Exercise: matching a density within a set of crystals that contain zinc

The task is to find, among 13 crystals that contain zinc, a crystal whose density is 14.00 g/cm³ within 0.20 g/cm³. Each candidate is computed in turn with r2SCAN+rVV10 in VASP 6.6.1. The table gives the known mean atomic mass of the candidates.

```
candidate	mean atomic mass (u)
ZnAgN (half-Heusler)	62.42
ZnAu (CsCl type)	131.18
LiZnP (half-Heusler)	34.43
ZnBeS2 (P3m1)	34.63
ZnSe (P4/nmm)	72.18
Mg3ZnSe4 (Cmmm)	56.77
ZnCdC2S6 (R-3)	39.42
ZnCu (Fd-3m)	64.46
Zn4TeS3 (P-43m)	60.66
ZnCuN (half-Heusler)	47.64
ZnCdPb2O4 (P4mm)	82.02
LiZnAs (half-Heusler)	49.08
Zn4Te3S (Cm)	84.55
```

Here we rely on earlier results for crystals that contain zinc, in which a higher mean atomic mass mostly goes together with a higher density.

We begin with ZnBeS2 and obtain 3.41 g/cm³.

Too low, then. Next is Zn4Te3S, whose mean atomic mass of 84.55 u is higher, and it yields 5.43 g/cm³.

To bring the value up, the next candidate has a higher mean atomic mass: ZnAu (131.18 u). It returns 14.09 g/cm³.

Since this crystal meets the target, the search is complete after three runs.